Looking for the share of S replaced by Te that gives WS2 (R3m) a volume per atom of 24.94 Å³ (within 0.20 Å³). Using rev-vdW-DF2 in VASP 6.6.1. Settings are limited to 0, 16.7, 50, 83.3 and 100 %. Other values cannot be run.

Initial setting 83.3 %. Got 24.52 Å³. Too low. Probe at 16.7 % to find the direction. It gives 19.42 Å³. Wrong way. Tried the other side, at 100 %: 25.67 Å³. The search ends here. The results for 83.3 % and 100 % bracket 24.94 Å³, but both miss the tolerance. 83.3 % comes closest with 24.52 Å³. A line through the two results hits 24.94 Å³ near 89 %.